Progress on adjusting biaxial strain in the plane normal to [001] to bring the pressure of Rh (fcc) to a target value

The question for Rh (fcc) is at which biaxial strain in the plane normal to [001] its pressure reaches -5.6 GPa, within 0.5 GPa. We answer it with PBEsol calculations in the unnamed plane-wave code. We can run the calculation at -3, -2.5, -2, -1.5, -0.5, +1, +2, +2.5 and +3 %, but not at settings between these values.

The first run, at -3 %, gives 11.4 GPa. Our current value was too high. Physics helps here: stretching a crystal lowers the pressure in it. That fixes the side of the next setting, -2.5 %, and the run there gave 9.3 GPa. A straight line through the last two runs reaches the target at about +1.05 %. The nearest setting available is +1 %, and it gives -3.1 GPa. Drawing a straight line through the last two results puts the target at roughly +1.71 %. The next run was therefore at +2 %, the nearest available setting, and gives -5.8 GPa. That meets the target of -5.6 GPa within the tolerance, which ends the search after four runs.